### Finding the pressure that gives TeSO6 (R-3) a chosen volume per atom

Suppose we need the volume per atom of TeSO6 (R-3) to be 9.576 Å³, to within 0.020 Å³. At which pressure does that happen? Calculations with TPSS in VASP can tell us. You cannot pick any value you like here. Runs are possible at 0, 1.5, 3 and 4.5 GPa, and at no other settings.

Our first try is at 0 GPa, and it gives 9.789 Å³. So far the value is too high. Since pressure lowers the volume per atom, the next setting should lie on the side this points to, so we try 3 GPa. It gives 9.563 Å³. Here the result matches the target of 9.576 Å³ within the tolerance, and the search ends. By interpolating between the runs, we estimate that exactly 9.576 Å³ is reached at about 2.83 GPa.